Which of 12 point defects in crystals that contain silicon has a substitution energy of 5.797 eV, within 0.300 eV? To find out, we calculate the substitution energy for one candidate after another with SevenNet-0+D3(BJ) in SevenNet 0.13.0.

We start from the change in volume per atom of each candidate, which earlier calculations provide, as shown in the following table.

```
candidate  crystal structure                      defect  change in volume (%)
CrSi2                 P6_422   P-doped, cell of 27 atoms                −0.632
TiSi2O6                   C2   F-doped, cell of 36 atoms                 1.105
HfSiC2                  P3m1  Al-doped, cell of 32 atoms                 0.894
WMoSi4                    P2  Nb-doped, cell of 36 atoms                 0.735
Sc2Si2O7                C2/m  Sb-doped, cell of 33 atoms                 2.563
MgSiO3                  C2/m  Cl-doped, cell of 30 atoms                 5.811
Si2Ge2SnC               P3m1  Sb-doped, cell of 24 atoms                 1.712
ScNbSi2O8              I-4m2  In-doped, cell of 36 atoms                 4.934
SiGeO4                  Cmmm   F-doped, cell of 24 atoms                 1.957
Al2SiO5                 Pnnm  Sn-doped, cell of 32 atoms                 4.781
CaMgSi2O6               C2/c  Cu-doped, cell of 40 atoms                 0.105
SiGe4Sn                 P3m1  As-doped, cell of 36 atoms                 0.300
```

The choice is guided by a pattern seen in earlier results for point defects in crystals that contain silicon: a larger change in volume per atom mostly comes with a higher substitution energy.

For F-doped TiSi2O6, the first candidate, the calculation yields 0.755 eV. Below target. The next choice is Sn-doped Al2SiO5, with a larger change in volume per atom of 4.781 %. Its result is 5.848 eV. This crystal therefore fulfils the search, which ends after two runs.